This workflow searches for the pressure that brings the band gap of Sr2HfSnO6 (C2/m) to 6.7 eV (tolerance 0.1 eV). Each run is an HSE06@PBE calculation in GPAW. These calculations start from structures that had already been relaxed with PBEsol. No intermediate settings are available, as runs are limited to 0, 4, 8 and 12 GPa.

We start at 0 GPa, which gives 5.9 eV. With the first run at the limit of the range giving too low a value, the remaining settings all lie on one side of it. Of these, 4 GPa is taken next. The result is 6.2 eV. Drawing a straight line through the two most recent points suggests about 10.7 GPa. The closest setting that can be used is 12 GPa, yielding 6.7 eV. This meets the target of 6.7 eV within the tolerance, which concludes the search.